### Selecting among crystals that contain antimony by their effective electron mass

Our target is an effective electron mass of 0.924 mₑ, within 0.020 mₑ, among 9 crystals that contain antimony. Candidates are calculated one at a time with PBE in GPAW 26.7.0.

Each candidate's minimum direct gap is already available from earlier calculations, and we list these values here.

```
candidate     structure  minimum direct gap (eV)
Al2GaSb2As        I-4m2                      0.4
Zn4B3SbO10           Cm                      3.0
BiSbAs2O10          P-1                      1.1
NaSbO3           P4/mbm                      1.5
TaPbSbO6          F-43m                      2.7
Al3InSb4           Amm2                      0.7
Tl3SbS3             R3m                      1.6
K2CuSb             Cmcm                      1.3
Al3Ga2Sb3As2         Cm                      0.4
```

Earlier work on crystals that contain antimony shows that their minimum direct gap and effective electron mass mostly rise together: a larger minimum direct gap tends to mean a larger effective electron mass. This informs our choice.

We begin with K2CuSb, whose effective electron mass comes out at 0.419 mₑ. Being below the target, this calls for a candidate with a larger minimum direct gap. TaPbSbO6, at 2.7 eV, gives 0.355 mₑ. Contrary to the rule of thumb, TaPbSbO6 takes us further from the target. The minimum direct gap evidently does not decide everything, and the search goes on. Since the value is too low, the next candidate should have a larger minimum direct gap. We chose Zn4B3SbO10, with 3.0 eV, and found 0.936 mₑ. This is within the tolerance of the target value, so this crystal is the one we were looking for, found after three runs.